# Screening of crystals that contain silicon by band gap

Target for this search: a band gap of 8.8 eV, within 0.3 eV, among 14 crystals that contain silicon. The candidates are calculated one by one with mBJ in VASP. The geometries were not relaxed in these calculations but taken from an earlier relaxation with LDA. As a guide, the mean atomic mass of each candidate is tabulated below.

| candidate | mean atomic mass (u) |
|---|---|
| Zr5SiN8 (I-4) | 42.6 |
| MgSiO3 (R-3) | 20.1 |
| ZrSi2O6 (C222) | 27.0 |
| SnSiO3 (Amm2) | 39.0 |
| ZrSiO4 (Cmmm) | 30.6 |
| MgSiO3 (Pbcn) | 20.1 |
| Ge2SiN4 (Pm) | 32.8 |
| CaMgSi2O6 (C2/c) | 21.7 |
| TiSi8SnC10 (Pm) | 25.6 |
| MgSiO3 (C2/c) | 20.1 |
| SiGePb2O8 (C2/m) | 53.6 |
| Hf2TiSiO8 (I-4m2) | 46.7 |
| SiO2 (P3_221) | 20.0 |
| Zr2SiGeO8 (C2/m) | 34.3 |

For crystals that contain silicon, previous results indicate that the band gap is mostly smaller when the mean atomic mass is higher. This is used to order the candidates.

The first calculation, for Zr2SiGeO8, yielded 2.8 eV.

The result falls short of the target. The next candidate is therefore MgSiO3 (R-3), whose mean atomic mass is lower at 20.1 u. Its result was 8.4 eV.

Too low. Following the rule of thumb, SiO2 was chosen next for its lower mean atomic mass of 20.0 u, and it gave 8.6 eV.

The result matches the target of 8.8 eV, so this is the crystal that was looked for. The search took three runs.